Target: band gap of Au4NF (P-43m) equal to 1.27 eV, within 0.01 eV. The pressure needed is found from B3LYP calculations in VASP. Geometries: relaxed earlier with PBEsol. No settings other than 0, 2.5, 5 and 10 GPa can be run.

At 0 GPa, 1.10 eV is obtained. 5 GPa was chosen next, because the first run, made at one end of the range, had given a value that was too low and left settings on only one side. It gave 1.19 eV. A straight line through the last two runs reaches the target at about 9.4 GPa. The nearest available setting, 10 GPa, gives 1.27 eV. This meets the target of 1.27 eV within the tolerance. No further runs were made.